For SiC (R3m), the pressure is to be found at which the lattice parameter c equals 59.607 Å within 0.060 Å. Runs are made with PET-OMat-S+D3(BJ) in UPET. Only the settings 0, 4, 8 and 16 GPa can be used for runs.

Starting at 0 GPa, the calculation yields 60.269 Å.

Because pressure usually shortens the lattice parameters, a value that is too high indicates on which side the search should continue. Accordingly, 4 GPa is tried next, and 59.920 Å is obtained.

A straight line through the last two runs reaches the target at about 7.6 GPa. The nearest available setting, 8 GPa, gives 59.592 Å.

Agreement with the target within the tolerance is reached, and the search is closed, three runs having been made.